Which of 13 crystals of space group Cmcm has a density of 6.73 g/cm³, within 0.30 g/cm³? We calculated the density with PBEsol in the unnamed plane-wave code, one candidate at a time.

The following table gives the known mean atomic mass of each candidate.

```json
[
  {"candidate": "Hf3AlC", "mean atomic mass (u)": 115},
  {"candidate": "BaZnSO", "mean atomic mass (u)": 63},
  {"candidate": "NbSi2", "mean atomic mass (u)": 50},
  {"candidate": "Hf3Co2Si3", "mean atomic mass (u)": 92},
  {"candidate": "SrCuTeO", "mean atomic mass (u)": 74},
  {"candidate": "NiMo3B3", "mean atomic mass (u)": 54},
  {"candidate": "Zr2HfAlN", "mean atomic mass (u)": 80},
  {"candidate": "BaCaSO", "mean atomic mass (u)": 56},
  {"candidate": "LiVMnO4", "mean atomic mass (u)": 25},
  {"candidate": "SrBiIO2", "mean atomic mass (u)": 91},
  {"candidate": "AuSn", "mean atomic mass (u)": 158},
  {"candidate": "YMn2GeC", "mean atomic mass (u)": 57},
  {"candidate": "NbC", "mean atomic mass (u)": 52}
]
```

Among crystals of space group Cmcm, a higher mean atomic mass has mostly been found together with a higher density in earlier results, and the selection of candidates was guided accordingly.

We began with NbSi2, for which the density is 5.59 g/cm³.

As the result falls short of the target, we turned to a crystal with a higher mean atomic mass, namely BaZnSO (63 u), which yields 5.52 g/cm³.

The result for BaZnSO runs counter to the rule of thumb, and the mean atomic mass therefore cannot be the only consideration. To raise the result, we selected a crystal with a higher mean atomic mass: SrCuTeO, at 74 u. Its calculation yields 5.49 g/cm³.

The outcome for SrCuTeO does not follow the rule of thumb, suggesting that the mean atomic mass accounts for only part of the variation. Since the result is too low, SrBiIO2, whose mean atomic mass is higher at 91 u, was calculated next, giving 6.73 g/cm³.

This agrees with the target of 6.73 g/cm³ within the tolerance, so this crystal is the one sought, identified after four runs.